# Target defect formation energy within a group of point defects in crystals that contain zirconium

Search over 10 point defects in crystals that contain zirconium for a defect formation energy of 7.54 eV, within 0.30 eV. Method: PET-MAD-S 1.6+D3(BJ). Program: UPET. One candidate per run.

From earlier calculations, the candidates have the following values of outward shift of the neighbours.

```
candidate    crystal structure                                            defect  mean outward shift of neighbours (Å)
Zr2Se3S                     Cm                Se-on-S antisite, cell of 36 atoms                                 0.027
Zr2HfS6                  P-3m1                      Zr vacancy, cell of 35 atoms                                 0.289
ZrTiPb2O6                 P4mm               Ti-on-Pb antisite, cell of 30 atoms                                −0.145
Zr2Sn2Se5S3                 Cm  S-on-Se antisite (site 1 of 5), cell of 24 atoms                                −0.014
ZrSeS                     C2/m                S-on-Se antisite, cell of 36 atoms                                −0.028
Zr2SeS3                   P3m1  Se-on-S antisite (site 3 of 3), cell of 54 atoms                                 0.031
Zr2TiSe4S2                P3m1        Se vacancy (site 2 of 4), cell of 35 atoms                                 0.130
ZrHf3Se2S6                  Cm  Se-on-S antisite (site 4 of 6), cell of 24 atoms                                 0.030
ZrSnSe4                  P-3m1       Se vacancy (next to 3 Sn), cell of 23 atoms                                 0.047
ZrHf2Se3S3                P3m1               Hf-on-Zr antisite, cell of 36 atoms                                −0.019
```

Among point defects in crystals that contain zirconium, those with a larger outward shift of the neighbours mostly have a higher defect formation energy. The search uses this.

The Se-on-S antisite in ZrHf3Se2S6 is calculated first. It gives 0.53 eV. Too low. Next is a crystal with a larger outward shift of the neighbours, the Zr vacancy in Zr2HfS6 at 0.289 Å. Result: 7.85 eV. This is too high. The next candidate is the Se vacancy in Zr2TiSe4S2, whose outward shift of the neighbours is smaller, at 0.130 Å. It gives 3.30 eV. The search ended without a match after three runs. The results so far and the search rule place the wanted outward shift of the neighbours between 0.130 Å and 0.289 Å. None of the untried candidates falls in that range. The closest result was that of the Zr vacancy in Zr2HfS6, with 7.85 eV.